This search concerns 14 crystals that contain tungsten, of which one with a maximum atomic spin moment within 0.080 μB of 1.872 μB is to be found. Each candidate is evaluated separately in VASP 6.6.1 with PBE. Values of density of states near the Fermi level from earlier calculations are given for all candidates in the following table.

```
candidate,DOS within 0.2 eV of the Fermi level (states/eV per atom)
MnWO4 (Cmmm),0.28
TiCu4W (F-43m),1.17
AlCo2W (Heusler),1.04
TiAl4W (F222),0.87
CrWN2 (P3m1),0.44
NbVWO6 (Cm),0.49
Mn2AlW (Heusler),0.74
HfCrWC3 (P3m1),0.31
TiWSn6 (C2/m),0.80
Ta4Co2WMo (P4/mmm),0.62
Co4WMo3 (P-6m2),1.07
TiNiCuW (F-43m),1.31
Co3AgW2 (R-3m),1.60
Fe5W3 (Im-3m),1.04
```

For crystals that contain tungsten, earlier results indicate that the maximum atomic spin moment is mostly smaller where the density of states near the Fermi level is higher. The candidates are chosen on this basis.

TiWSn6 was calculated first and yielded 0.454 μB. To bring the value up, the next pick had a lower density of states near the Fermi level. It was MnWO4, whose density of states near the Fermi level was 0.28 states/eV per atom, and the result was 3.922 μB. A linear estimate from the last two points places the target near a density of states near the Fermi level of 0.59 states/eV per atom. The closest remaining candidate is Ta4Co2WMo, at 0.62 states/eV per atom, which yielded 1.086 μB. A straight line through the last two results put the target at a density of states near the Fermi level of about 0.53 states/eV per atom. Of the remaining candidates, NbVWO6 came nearest (0.49 states/eV per atom) and gave 1.659 μB. Joining the last two results by a straight line, the target corresponds to a density of states near the Fermi level of approximately 0.44 states/eV per atom. The calculation for CrWN2, the nearest remaining candidate at 0.44 states/eV per atom, gave 1.834 μB. The result lies within the tolerance, and the crystal is taken as the one that was looked for.